Here is how I searched the 12 films with (100) faces for one with an ionisation energy of 5.37 eV, to within 0.10 eV. Each ionisation energy was calculated separately with PBEsol in GPAW 26.7.0.

The table below lists the mean nearest-neighbour distance of each candidate, taken from earlier calculations.

```json
[
  {"candidate": "In3SbAsP(100)", "crystal structure": "Imm2", "film": "10.9 Å", "mean nearest-neighbour distance (Å)": 2.6133},
  {"candidate": "Al2GaAs3(100)", "crystal structure": "Imm2", "film": "12.1 Å", "mean nearest-neighbour distance (Å)": 2.4472},
  {"candidate": "TaBiTe4(100)", "crystal structure": "Pmn2_1", "film": "5.8 Å", "mean nearest-neighbour distance (Å)": 2.7375},
  {"candidate": "AlInP2(100)", "crystal structure": "P-4m2", "film": "6.0 Å", "mean nearest-neighbour distance (Å)": 2.4254},
  {"candidate": "GeSnO4(100)", "crystal structure": "Cmmm", "film": "12.9 Å", "mean nearest-neighbour distance (Å)": 1.9125},
  {"candidate": "HfSnO4(100)", "crystal structure": "Cmmm", "film": "6.8 Å", "mean nearest-neighbour distance (Å)": 2.0006},
  {"candidate": "Cd2SeS(100)", "crystal structure": "Pmn2_1", "film": "6.3 Å", "mean nearest-neighbour distance (Å)": 2.5000},
  {"candidate": "RbC2N3(100)", "crystal structure": "Pbcm", "film": "8.6 Å", "mean nearest-neighbour distance (Å)": 1.4862},
  {"candidate": "LaAgSO(100)", "crystal structure": "P4/nmm", "film": "8.1 Å", "mean nearest-neighbour distance (Å)": 2.3790},
  {"candidate": "LiCuS2(100)", "crystal structure": "Pnnm", "film": "5.8 Å", "mean nearest-neighbour distance (Å)": 2.2678},
  {"candidate": "Zn2SeS(100)", "crystal structure": "Pmn2_1", "film": "3.9 Å", "mean nearest-neighbour distance (Å)": 2.2740},
  {"candidate": "Al5As3P2(100)", "crystal structure": "Imm2", "film": "4.0 Å", "mean nearest-neighbour distance (Å)": 2.3385}
]
```

Since earlier results for films with (100) faces show that a larger mean nearest-neighbour distance mostly comes with a lower ionisation energy, I let this guide the choice.

My first choice was In3SbAsP(100), and its ionisation energy turned out to be 4.67 eV. That is too low, so next I took a crystal with a smaller mean nearest-neighbour distance: AlInP2(100), whose mean nearest-neighbour distance is 2.4254 Å. It gave 5.34 eV. That makes this crystal the one being looked for, and the search stops here.